Locating a target minimum direct gap within crystals of space group C2/m

The minimum direct gap of 15 crystals of space group C2/m is computed candidate by candidate at the HSE06@PBE level in GPAW until a value of 1.619 eV within 0.200 eV is obtained. The geometries used here were obtained from an earlier relaxation with PBEsol.

The table below lists the previously known mean atomic mass of each candidate.

```
candidate	mean atomic mass (u)
Ge8Te4Se3S	85
ZrHfSi2Ge4O16	36
Sr2HfSnO6	57
Al4GeO8	24
Si4Sn	46
AlGaAg2O4	47
Si2GePbO8	39
ZrSi3O8	25
Li2LuBiS4	66
Pb5TeSe4	148
GeSn3O8	46
Na6LiAgS4	32
Bi4PIO4	106
Ba4P2ClF	83
SnCS4	43
```

For crystals of space group C2/m, it is known from earlier results that the minimum direct gap is mostly smaller where the mean atomic mass is higher. This relation is applied when candidates are chosen. The first candidate, Bi4PIO4, yields a minimum direct gap of 0.838 eV. As the result is too low, Ge8Te4Se3S is calculated next, its mean atomic mass of 85 u being lower. It yields 0.390 eV. Contrary to expectation, the result for Ge8Te4Se3S departs further from the target. The mean atomic mass thus provides only a partial guide, and the search goes on. A lower mean atomic mass is sought next because the value is too low, and Li2LuBiS4, with a mean atomic mass of 66 u, gives 3.122 eV. Taking a straight line through the preceding two results, a mean atomic mass near 76 u is predicted. Among the remaining crystals, Ba4P2ClF (83 u) is nearest and yields 1.810 eV. This result is within the tolerance, so this crystal was identified as the one sought.